To find which of 10 sheets that contain germanium has an electron affinity of 0.97 eV within 0.09 eV, I calculated the electron affinity for one candidate at a time with PBE in Quantum ESPRESSO.

From earlier calculations we already know the mean nearest-neighbour distance of each candidate:

| candidate | mean nearest-neighbour distance (Å) |
|---|---|
| Ge2TeSe | 2.6158 |
| SrGeO2 | 2.0211 |
| GeSn3O4 | 2.1340 |
| GeBiSbSe4 | 2.7252 |
| GeSb2Te4 | 2.9897 |
| GeBiSbTe4 | 2.9714 |
| Ge4Te3Se | 2.6601 |
| GeBiSbS4 | 2.5554 |
| GeSnS2 | 2.4731 |
| CrMoGe2Te6 | 2.6274 |

Looking at earlier results for sheets that contain germanium, the ones with a larger mean nearest-neighbour distance mostly show a larger electron affinity, so the mean nearest-neighbour distance serves as a guide in the choice.

I started with GeBiSbTe4, which gives 4.17 eV. Too high. A smaller mean nearest-neighbour distance should help, so GeSn3O4 is next, with a mean nearest-neighbour distance of 2.1340 Å, and it gives 2.64 eV. We are above the target, so I chose SrGeO2, which has a smaller mean nearest-neighbour distance (2.0211 Å). The calculation gives 1.01 eV. So this crystal is the one, found after three runs.